For TaAlO4 (Cmc2_1), which biaxial strain in the (001) plane brings the volume per atom to 11.72 Å³, within 0.01 Å³? Each trial is a PBEsol calculation in the unnamed plane-wave code. The available settings are -1.5, -0.75, 0, +0.75 and +1.5 %. There are no runs at any other setting.

Starting point: 0 %, which gives 11.85 Å³.

We know that stretching a crystal usually gives it more volume. With the current value too high, that points to -1.5 %, and the run there gives 11.72 Å³. That is close enough to 11.72 Å³, within the tolerance, so the search ends after two runs.